## Finding the biaxial strain in the (10-10) plane that gives FeCo2 (R3m) the maximum atomic spin moment we want

We want the biaxial strain in the (10-10) plane at which the maximum atomic spin moment of FeCo2 (R3m) reaches 2.75 μB, within 0.01 μB, and we find it with PBEsol calculations in Quantum ESPRESSO. The runs are limited to -3, -1.5, 0, +1.5 and +3 %, and nothing in between.

Running first at 0 %, we get 2.72 μB.
That lands below the target. To see which way to go, we run a second time at -3 % and get 2.64 μB.
Fitting a straight line to the last two results, we land at roughly +1.1 %. The closest setting is +1.5 %, and there we get 2.76 μB.
That falls inside the tolerance around the target, and we are done after three runs.